Search for ScAl5N6 (C2/m): at what strain along [010] under uniaxial stress is the transverse strain equal to 0.35 %, within 0.03 %? Each run is a PBEsol calculation in Quantum ESPRESSO. Runs are available only at -2, -1, +1 and +2 %.

At −1 %, the first run gives 0.17 %.

Current value: too low. It is known that a crystal that is stretched in one direction usually shrinks across it. That points to −2 %, which gives 0.35 %. This meets the target of 0.35 %. No further runs.